Selecting one of the crystals that contain bromine by its band gap

The problem is to find which of 12 crystals that contain bromine has a band gap of 4.73 eV, within 0.20 eV. The band gap is calculated with HSE06 in PySCF, for one candidate at a time. It should be mentioned that the crystal structures had been relaxed with PBE before these values were calculated.

The table below gives the mean atomic mass of every candidate, which is known beforehand.

| candidate | structure | mean atomic mass (u) |
|---|---|---|
| LaYBr3Cl3 | P-6 | 72 |
| PbBrCl | Cmmm | 108 |
| LaYBr6 | P-6 | 88 |
| CsBa2AsBr2 | P-6m2 | 107 |
| PbBr2 | rutile | 122 |
| Ag3BrCl2 | P-6m2 | 79 |
| TlBr | rock salt | 142 |
| Rb3BrCl2 | P-6m2 | 68 |
| Ag3IBr2 | P-3m1 | 102 |
| K3IBr2 | P-3m1 | 67 |
| Cs4I3Br | Im-3m | 124 |
| LiBr | rock salt | 43 |

The choice is guided by a tendency seen in earlier results for crystals that contain bromine: a higher mean atomic mass mostly goes with a smaller band gap. The first calculation, for Ag3BrCl2, yields a band gap of 1.54 eV. As the result is too low, we proceed to LiBr, whose mean atomic mass of 43 u is lower. The calculation gives 5.99 eV. Too high a value calls for a higher mean atomic mass. The next candidate is K3IBr2, at 67 u, and it yields 4.65 eV. The calculation for K3IBr2 gives 4.65 eV, within the tolerance of the target, and the search is complete after three runs.